We want the pressure that brings the lattice parameter a of SiC (zinc blende) to 4.265 Å. A deviation of up to 0.005 Å is accepted. The runs use PET-MAD-S 1.6, in UPET. Runs are only possible at 0, 5, 10 and 15 GPa.

At 10 GPa, the starting point, the value is 4.293 Å.

The result so far is too high. Physics gives a guide here: pressure usually shortens the lattice parameters. Following it, we choose 15 GPa and obtain 4.265 Å. This meets the target of 4.265 Å. We stop here.